For Ba2HfTiO6 (Pmm2), we search for the shear strain between [100] and [010] that gives a minimum direct gap of 2.636 eV, within 0.006 eV. Each run uses PBE in the unnamed plane-wave code. Only 0, +1.5, +3 and +4.5 % are available as settings for the runs.

We begin with 0 %, which gives 2.766 eV.

Our first run sits at an extreme setting, and its value comes out too high. Only settings on one side remain, so we try +3 % next, which gives 2.699 eV.

A straight line through the last two runs reaches the target at about +5.8 %. The nearest available setting is +4.5 %, which gives 2.640 eV.

That is close enough to the target of 2.636 eV, and the search ends.

The following table collects the runs described above in the order in which they were carried out.

| strain (%) | minimum direct gap (eV) |
|---|---|
| 0 | 2.766 |
| 3 | 2.699 |
| 4.5 | 2.640 |